To find a crystal with a work function of 4.57 eV (within 0.05 eV) among 13 films that contain germanium, I ran PBEsol calculations in GPAW 26.7.0, one candidate after another.

From earlier calculations, the mean nearest-neighbour distance of each candidate is as follows:

| candidate | crystal structure | film | mean nearest-neighbour distance (Å) |
|---|---|---|---|
| NiPdGe2(010) | P2_1/m | 5.2 Å | 2.3406 |
| NiRuGe4(11-20) | R-3m | 8.1 Å | 2.4318 |
| MoSiGe(100) | Pnma | 12.4 Å | 2.5209 |
| NiPtGe2(010) | P2_1/m | 7.2 Å | 2.3667 |
| ZrGe2(010) | Cmcm | 7.4 Å | 2.7106 |
| MnAl2FeGe2(100) | – | 8 Å, Fe at the surface | 2.4485 |
| Si2GeC(11-20) | R3m | 5.3 Å | 2.0008 |
| PdPt5Ge3(010) | Amm2 | 11.6 Å | 2.4762 |
| LaFeGe3(100) | I4mm | 6.5 Å | 2.5011 |
| Hf2Ge(101) | I4/mcm | 8.2 Å | 2.7455 |
| Si4GeC(100) | Imm2 | 5.4 Å | 2.1281 |
| Cu2GeSe4(101) | I-42m | 9.5 Å | 2.3145 |
| Ti2SiGe(11-20) | P-6m2 | 5.2 Å | 2.5122 |

Within films that contain germanium, earlier results point to a smaller work function for those with a larger mean nearest-neighbour distance in most cases, so I used that as a guide.

For NiPtGe2(010), the first candidate, the work function came out as 4.74 eV. Since the result is above the target, I picked NiRuGe4(11-20), whose mean nearest-neighbour distance is larger, at 2.4318 Å. It came out at 4.61 eV. So this is the crystal in question, and the search ended after two runs.